At which strain along [001] under uniaxial stress does the density of BaLiGaP2 (I-4m2) come to 4.434 g/cm³, within 0.005 g/cm³? We answer this with PBEsol calculations in VASP. The available settings are -2, -1, 0, +1 and +2 %. No others can be used.

At 0 %, the first run yields 4.443 g/cm³. The value so far is too high. We know that stretching a crystal usually lowers its density. The next setting is therefore +2 %. It gives 4.392 g/cm³. The target lies between the results at 0 % and +2 %. So the next run is at +1 %, between them. It gives 4.418 g/cm³. The settings 0 % and +1 % are neighbours. The target 4.434 g/cm³ lies between their results. Neither result is within the tolerance. The closest is 0 %, with 4.443 g/cm³. A straight line between the two results reaches the target at about +0.4 %.

The table lists every run described above, in the order in which it was made.

```
strain (%)	density (g/cm³)
0	4.443
2	4.392
1	4.418
```